**Selecting from crystals that contain rhodium by maximum atomic spin moment**

Goal: among 9 crystals that contain rhodium, a crystal with a maximum atomic spin moment of 2.48 μB (within 0.20 μB). Each candidate was run singly with PBE+U in VASP 6.6.1. The table below records the volume per atom of the candidates, taken from earlier calculations.

```
candidate,volume per atom (Å³)
Eu12Rh5Sb (Immm),30.5
Eu2Rh3Sn5 (Cmc2_1),22.5
GdRh4Ge4Sn2 (I-42m),19.2
GdHg3Rh3Ge4 (P-6m2),18.9
NaFeRhF6 (P4_2nm),13.2
TlCoRhF6 (P4_2nm),15.3
ZnCoRhO4 (P4_122),11.2
EuCoRh8Si2 (I4_1/amd),15.2
Ca7MnRh2O12 (R32),12.6
```

Earlier results for crystals that contain rhodium showed that those with a larger volume per atom mostly had a larger maximum atomic spin moment. This guided the choice of candidates. Started with EuCoRh8Si2, which gave 6.64 μB. Above target, so the search went to ZnCoRhO4, whose volume per atom of 11.2 Å³ is smaller. Result: 2.60 μB. That matched the target of 2.48 μB within the tolerance, and the search among crystals stopped here.